It is to be determined at which strain along [110] under uniaxial stress the band gap of CaTiO3 (I4/mcm) reaches 2.34 eV, within 0.01 eV. This is answered by calculations with SOGGA11 in VASP. The available settings are limited to -1.5, -0.75, 0, +0.75 and +1.5 %, and no runs are possible at other values.

A first calculation at 0 % yields 2.30 eV.

With the value too low and the direction unknown, the next run is placed at +0.75 %, where 2.27 eV is found.

A linear estimate places the target at about -1.00 %. Since -0.75 % is the nearest setting available, the next run is made there, with a result of 2.32 eV.

A straight line through the last two runs reaches the target at about -1.35 %. The nearest available setting, -1.5 %, is used next and gives 2.34 eV.

The target is met at -1.5 %, where the value is 2.34 eV. The search required four runs.